## Finding a suitable phonon-limited resistivity at 300 K among crystals of three elements

The task is to find, among 13 crystals of three elements, a crystal whose phonon-limited resistivity at 300 K is 45.2 μΩ cm, to within 2.0 μΩ cm. Each candidate is calculated in turn with r2SCAN in the unnamed code.

The table below lists the Drude plasma energy of each candidate, taken from earlier calculations.

```
candidate  structure  Drude plasma energy (eV)
TaW2Mo         F-43m                      7.12
ZrWC2          P-6m2                      3.41
ScHfSb        P4/nmm                      3.41
Hf2Al3Rh        R-3m                      4.06
TiTa3N2         P3m1                      5.23
AuPdSn4       P4/mmm                      6.88
AlGaNi2      Heusler                      7.35
V3WSi2          Fmm2                      3.52
Y3Mg2In        P-3m1                      2.80
HfTiN2        P4/mmm                      7.90
TaSiC2          R-3m                      5.86
Mg2InN          R-3m                      5.10
SrIrGe3         I4mm                      4.08
```

Earlier results for crystals of three elements show that those with a higher Drude plasma energy mostly have a lower phonon-limited resistivity at 300 K, and this guides the choice of candidates.

We begin with AuPdSn4. Its phonon-limited resistivity at 300 K comes out as 16.6 μΩ cm. That is too low, so the next candidate should have a lower Drude plasma energy: SrIrGe3, at 4.08 eV. It gives 27.8 μΩ cm. Below the target: a lower Drude plasma energy is needed, and ZrWC2, at 3.41 eV, gives 26.0 μΩ cm. Contrary to the rule of thumb, ZrWC2 takes us further from the target. This shows that the Drude plasma energy is not the only thing that matters, and we go on. As the value falls short of the target, a crystal with a lower Drude plasma energy is chosen next. This is Y3Mg2In, at 2.80 eV, and the result is 45.3 μΩ cm. Since the result lies within the tolerance of the target, this is the crystal we were searching for.